We search 10 crystals of three elements for a transverse speed of sound of 2.37 km/s, within 0.03 km/s. Candidates are calculated one by one with EAM in LAMMPS. The table gives the known mean atomic mass of each candidate.

| candidate | mean atomic mass (u) |
|---|---|
| AlW2Mo (Imm2) | 122.65 |
| CuAgPt (P3m1) | 122.17 |
| Co3Ni3Pt (R3m) | 78.28 |
| Fe3CoPt2 (P3m1) | 102.77 |
| Co3NiCu4 (Pm) | 61.21 |
| CoNi2Cu (P2/m) | 59.97 |
| CoNi2Pd (R3m) | 70.68 |
| FeCo2Ni (I-4m2) | 58.10 |
| NiAg2Pd (Pmmm) | 95.21 |
| Co2Ni3Cu3 (P4mm) | 60.57 |

Earlier results for crystals of three elements link the two properties: a higher mean atomic mass usually means a lower transverse speed of sound. We use this to choose.

The first candidate is CoNi2Pd. Its transverse speed of sound comes out as 2.49 km/s.

The result exceeds the target, so a higher mean atomic mass is needed. Co3Ni3Pt has 78.28 u and gives 2.37 km/s.

This is the crystal we looked for.